### Tuning the strain normal to the plane of GaInSbAs (Pmm2) by biaxial strain in the (010) plane

It is to be determined at which biaxial strain in the (010) plane the strain normal to the plane of GaInSbAs (Pmm2) reaches 0.456 %, within 0.090 %. This is answered by calculations with PET-OMat-S in UPET 0.3.1. Only the settings -1.5, -0.75, +0.75 and +1.5 % are available for runs.

Starting at -1.5 %, the first result is 0.946 %. So far the result is too high. It is known that a crystal that is stretched in a plane usually gets thinner across it. The search is therefore moved to +0.75 %, and -0.422 % is obtained. From a linear estimate based on the last two results, the target is expected near -0.69 %. The closest setting that can be used is -0.75 %, where 0.452 % is obtained. This result is accepted as within the tolerance, and the search is concluded.